Among 15 films with (11-20) faces, a crystal with an ionisation energy of 5.276 eV is sought, with a tolerance of 0.060 eV. Each candidate is calculated in turn, using RPBE in SIESTA 5.4.2. Before these calculations, all structures were relaxed with PBE.

The table below lists the band gap for each candidate. The values come from earlier calculations.

| candidate | crystal structure | film | band gap (eV) |
|---|---|---|---|
| AlB2P3(11-20) | P3m1 | 8.5 Å | 0.51 |
| AlGaPN(11-20) | P3m1 | 7.1 Å | 1.20 |
| Ga2O3(11-20) | R-3 | 5.1 Å | 2.18 |
| AlIn4As5(11-20) | R3m | 8.6 Å | 1.15 |
| MgZn4Te5(11-20) | R3m | 6.6 Å | 2.01 |
| Si3Ge2Sn(11-20) | P3m1 | 8.1 Å, H-capped | 1.31 |
| ZnSiN2(11-20) | P3m1 | 6.2 Å | 1.39 |
| La2ZnP2Te(11-20) | P-6m2 | 6.9 Å | 0.78 |
| In2SbAs(11-20) | R3m | 4.5 Å | 1.43 |
| Ga2AsP(11-20) | R3m | 6.0 Å | 0.46 |
| YAlO3(11-20) | R-3c | 5.3 Å | 4.12 |
| Mg2Cd2TeSe3(11-20) | P3m1 | 8.8 Å | 2.15 |
| Zn5Se2S3(11-20) | R3m | 5.9 Å | 2.85 |
| AlAs(11-20) | wurtzite | 4.0 Å | 2.08 |
| CdPbTe2(11-20) | R-3m | 4.5 Å | 1.17 |

The choice of candidates rests on earlier results for films with (11-20) faces. In these, the ionisation energy is mostly higher where the band gap is larger.

The first calculation is for AlAs(11-20). It yields an ionisation energy of 5.486 eV. Since the result is too high, MgZn4Te5(11-20) is chosen next for its smaller band gap of 2.01 eV. It yields 5.253 eV. With this result, the target of 5.276 eV is met within the tolerance. The crystal sought has thus been found.